# Searching crystals that contain carbon for a given density

I look among 12 crystals that contain carbon for one with a density of 5.065 g/cm³, within 0.300 g/cm³. Each candidate is calculated separately with PET-OMat-S in UPET. The mean atomic mass is known for all candidates. The table below shows it.

```json
[
  {"candidate": "Ti3V2CN4 (R-3m)", "mean atomic mass (u)": 31.4},
  {"candidate": "Si3Ge2SnC2 (Cmm2)", "mean atomic mass (u)": 46.5},
  {"candidate": "Hf2HC (R-3m)", "mean atomic mass (u)": 92.5},
  {"candidate": "HfNbC2 (Fmmm)", "mean atomic mass (u)": 73.9},
  {"candidate": "Zr2TaMoC4 (C2/m)", "mean atomic mass (u)": 63.4},
  {"candidate": "Hf3NbC4 (Pm-3m)", "mean atomic mass (u)": 84.6},
  {"candidate": "TiWCS (P-6m2)", "mean atomic mass (u)": 68.9},
  {"candidate": "SiSn4C3 (Pmm2)", "mean atomic mass (u)": 67.4},
  {"candidate": "Cr4MoAs4C (P3m1)", "mean atomic mass (u)": 61.6},
  {"candidate": "ZrNbC2 (P-6m2)", "mean atomic mass (u)": 52.0},
  {"candidate": "SiGe3C (Cm)", "mean atomic mass (u)": 51.6},
  {"candidate": "Si4Sn3C9 (P3m1)", "mean atomic mass (u)": 36.0}
]
```

To pick candidates, I rely on what earlier results show for crystals that contain carbon: those with a higher mean atomic mass mostly have a higher density. For SiSn4C3, the first candidate, I get a density of 5.780 g/cm³. Since the value is too high, I move to Zr2TaMoC4, whose mean atomic mass is lower at 63.4 u. The result is 8.927 g/cm³. The result for Zr2TaMoC4 moved away from the target, against the rule of thumb, so mean atomic mass is not all that counts. I continue the search. I need a lower value, so I go to a crystal with a lower mean atomic mass. For Si4Sn3C9, with 36.0 u, I get 4.984 g/cm³. This is the crystal I was after, which ends the search.